We search 10 crystals of space group C2/m that contain oxygen for a mean nearest-neighbour distance of 2.305 Å, within 0.010 Å, using MACE-MPA-0 calculations in MACE, one candidate after another.

The mean atomic mass of each candidate is already known and is listed below:

```
candidate,mean atomic mass (u)
GeSn3O8,46
NaCu7O4,44
Y2ScAu3O6,76
Co4NiPdGe2O8,42
HfSi2Ge4SnO16,37
TaGaN2O,59
Y2ScAg3O6,54
ZrHfNb2O8,49
Y2ScCu3O6,42
BaBiO3,79
```

In earlier results for crystals of space group C2/m that contain oxygen, crystals with a higher mean atomic mass mostly show a larger mean nearest-neighbour distance. That is the rule used here to select candidates.

As a first candidate, NaCu7O4 gives 1.881 Å.

That is too low, so the next candidate should have a higher mean atomic mass: Y2ScAu3O6, with 76 u. It gives 2.097 Å.

The result is too low, so the search moves to a higher mean atomic mass. For BaBiO3, with 79 u, the value is 2.299 Å.

That is within the tolerance, so this crystal is the answer, found after three runs.